## Finding a target Drude plasma energy among crystals of two elements

Among 13 crystals of two elements, we look for a Drude plasma energy of 9.27 eV, to within 0.20 eV, running PBE in SIESTA 5.4.2 for one candidate after another. Before the calculations, each structure was relaxed with PBEsol. The Fermi velocity of each candidate is known from earlier calculations, as listed below.

```
candidate  structure  mean Fermi velocity (×10⁵ m/s)
AlCu            P3m1                             7.8
WMo        CsCl type                             6.5
Y2C             R-3m                             2.3
LuAg       CsCl type                             6.2
SrHg       CsCl type                             6.5
Ti2C            R-3m                             3.0
CuRh            P3m1                             3.4
LiZn           Fd-3m                            10.3
LuAu       CsCl type                             7.2
NaHg2         P6/mmm                             9.8
HfN        rock salt                            11.1
NiRu            R-3m                             3.7
CaSi2           R-3m                             4.1
```

The choice is guided by earlier results for crystals of two elements: where the Fermi velocity is higher, the Drude plasma energy is mostly higher too.

With CaSi2 as the starting point, the result is 2.40 eV. That is too low, so a crystal with a higher Fermi velocity is next: HfN, whose Fermi velocity is 11.1 ×10⁵ m/s. It gives 9.40 eV. The search ends here, after two runs: this crystal meets the target, 9.27 eV.